Task: find the biaxial strain in the (100) plane at which MgBe3O4 (I-42m) has a mean nearest-neighbour distance of 1.7051 Å, give or take 0.0006 Å. Each run uses PBE in VASP. Runs are only possible at -1.5, -1, -0.5 and 0 %.

To begin, we take 0 %. This yields 1.7090 Å. The current value is too high. It is known that stretching a crystal usually moves its atoms apart. This points towards -0.5 %, which gives 1.7053 Å. This is within the tolerance, so the search ends.